We want to find, among 13 films that contain tantalum, one whose work function is 4.2 eV to within 0.1 eV. Each candidate is calculated in turn with PBEsol in VASP.

For each candidate, the mean nearest-neighbour distance is known from earlier work, and the table below summarises it.

```
candidate,crystal structure,film,mean nearest-neighbour distance (Å)
TaNbAs4(010),Cm,5.1 Å,2.5582
HfTaC2(11-20),R-3m,6.4 Å,2.1102
TaNbP2(11-20),P-6m2,4.9 Å,2.4845
TaNb3(110),Fm-3m,6.9 Å,2.7836
TaAgW3(010),Cm,4.6 Å,2.6303
Zr3Hf2Ta5N5(100),–,"8 Å, Hf at the surface",2.1147
TiTaO4(010),Cmmm,10.1 Å,1.9480
TaPt3(100),Pmmn,6.8 Å,2.6872
Ta3B4(010),Immm,4.9 Å,2.0218
TaReTe2S2(110),Imm2,5.1 Å,2.4551
Ta3CN2(010),Amm2,18.3 Å,2.0653
TaWMoSi6(001),–,"10 Å, Ta at the surface",2.5891
TaCo2(10-10),P6_3/mmc,4.1 Å,2.3761
```

Among films that contain tantalum, a larger mean nearest-neighbour distance has mostly gone together with a larger work function in earlier results. We use this to choose the next candidate. The search begins with TaNbP2(11-20), at 4.5 eV. That is too high, so a crystal with a smaller mean nearest-neighbour distance is next: TaCo2(10-10), whose mean nearest-neighbour distance is 2.3761 Å. It gives 4.2 eV. This crystal therefore fulfils the search, which ends after two runs.